### Selecting one of the crystals that contain gallium by its minimum direct gap

Target: a minimum direct gap of 0.839 eV, within 0.070 eV, among 14 crystals that contain gallium. Method: PBEsol+D3(BJ) in SIESTA, one candidate per run.

For each candidate, the table lists the mean nearest-neighbour distance obtained in earlier calculations.

| candidate | mean nearest-neighbour distance (Å) |
|---|---|
| GaN (wurtzite) | 1.9425 |
| GaIn3P4 (R3m) | 2.4625 |
| Al4GaAs3P2 (I-4m2) | 2.4077 |
| Ga2O3 (C2/m) | 1.8705 |
| GaP (zinc blende) | 2.3486 |
| Ga3As2P (P3m1) | 2.3954 |
| AlGaIn4As5P (Cm) | 2.5101 |
| Ga2SeS (Cm) | 2.3763 |
| GaN (zinc blende) | 1.9441 |
| GaSe (P6_3/mmc) | 2.4491 |
| LiGaO2 (P4/mmm) | 1.9103 |
| Ga2InN3 (Imm2) | 1.9756 |
| Ga2TeSe (P-3m1) | 2.4955 |
| GaCuS2 (I-42d) | 2.2614 |

In earlier results for crystals that contain gallium, those with a larger mean nearest-neighbour distance mostly had a smaller minimum direct gap. This trend is used to decide which candidate to try next.

GaIn3P4 is calculated first, and its minimum direct gap is 0.645 eV. Because the last result falls short of the target, Ga2SeS is taken next for its smaller mean nearest-neighbour distance of 2.3763 Å. Its result is 1.153 eV. Assuming a linear relation through the last two results, the target corresponds to a mean nearest-neighbour distance of about 2.4296 Å. The remaining candidate closest to this is GaSe, with a mean nearest-neighbour distance of 2.4491 Å, and it yields 0.865 eV. That is within the tolerance, so this is the crystal the search was meant to find.